**The degree of spin polarisation near the Fermi level of crystals of space group I4/mmm that contain platinum: finding a suitable crystal**

Which of 12 crystals of space group I4/mmm that contain platinum has a degree of spin polarisation near the Fermi level of 43 %, within 2 %? To answer this, we calculate the degree of spin polarisation near the Fermi level of one candidate after another with PBEsol in VASP 6.6.1.

The table below lists the mean nearest-neighbour distance of the candidates, as obtained in earlier calculations.

```
candidate  mean nearest-neighbour distance (Å)
Ni2Pt                                     2.49
GdPt2Si2                                  2.54
Fe2PdPt5                                  2.72
FePdPt2                                   2.71
Co8Pt                                     2.41
Fe2Pt                                     2.49
ErPt2Si2                                  2.53
Fe4Pt                                     2.47
Co2NiPt                                   2.53
Fe4Ni3Pt                                  2.52
Fe2PdPt                                   2.65
MnFe2Pt5                                  2.70
```

The choice is guided by a tendency seen in earlier results for crystals of space group I4/mmm that contain platinum: a larger mean nearest-neighbour distance mostly goes with a lower degree of spin polarisation near the Fermi level.

Starting with Ni2Pt, we obtain 65 %.

This is too high, so a crystal with a larger mean nearest-neighbour distance is taken next: Fe2PdPt, with a mean nearest-neighbour distance of 2.65 Å. It gives 45 %.

The result matches the target of 43 % within the tolerance, so this is the crystal we were looking for.